# NbMoO5 (Amm2): setting the density by changing the biaxial strain in the (001) plane

At which biaxial strain in the (001) plane does the density of NbMoO5 (Amm2) reach 4.79 g/cm³, within 0.01 g/cm³? Calculations with PBEsol in VASP answer this. Only the values -2.25, -1.5, -0.75 and 0 % can be sampled in the calculations.

The search begins at 0 %, which gives 4.77 g/cm³. The value is too low at this point. We moved to -1.5 %, since stretching a crystal usually lowers its density. The new value is 4.84 g/cm³. The last two runs, joined by a straight line, point to about -0.43 %. At -0.75 %, the nearest available setting, the result is 4.80 g/cm³. This meets the target of 4.79 g/cm³ within the tolerance. The search ends.